There are 13 films that contain titanium to choose from, and the target is a density of states near the Fermi level of 0.963 states/eV per atom, within 0.050 states/eV per atom. Each candidate gets its own PBEsol calculation in VASP 6.6.1. As a starting point, here is the mean nearest-neighbour distance of each candidate from earlier calculations.

\begin{tabular}{lrrr}
\hline
candidate & crystal structure & film & mean nearest-neighbour distance (Å) \\
\hline
ZrTiN2(11-20) & P-6m2 & 4.6 Å & 2.01 \\
HfTiC(010) & Cmmm & 3.8 Å & 2.14 \\
TiC(10-10) & P6\_3/mmc & 9.3 Å & 2.04 \\
HfTi2N2O(110) & I4mm & 4.3 Å & 2.10 \\
TiWO4(100) & I-4m2 & 5.9 Å & 1.87 \\
TiAl(110) & P4/mmm & 7.9 Å & 2.76 \\
TiTaSi4(010) & Amm2 & 3.5 Å & 2.47 \\
ZrTi2(11-20) & P-6m2 & 11.7 Å & 2.73 \\
TiW(100) & Cmmm & 6.3 Å & 2.62 \\
Ti2AlCu(001) & P2\_1/m & 7.5 Å & 2.61 \\
TiAg3(111) & Cu3Au type & 7.1 Å & 2.85 \\
TiNi(010) & P2\_1/m & 9.9 Å & 2.44 \\
TiAlN2(11-20) & P3m1 & 4.7 Å & 1.86 \\
\hline
\end{tabular}

A useful pattern holds for films that contain titanium in earlier results: a larger mean nearest-neighbour distance mostly comes with a higher density of states near the Fermi level.

To begin, HfTi2N2O(110) is calculated. Its density of states near the Fermi level is 0.508 states/eV per atom. Since the value is below the target, TiNi(010) follows, its mean nearest-neighbour distance of 2.44 Å being larger. It returns 0.996 states/eV per atom. That matches the target of 0.963 states/eV per atom, so this crystal is the one sought.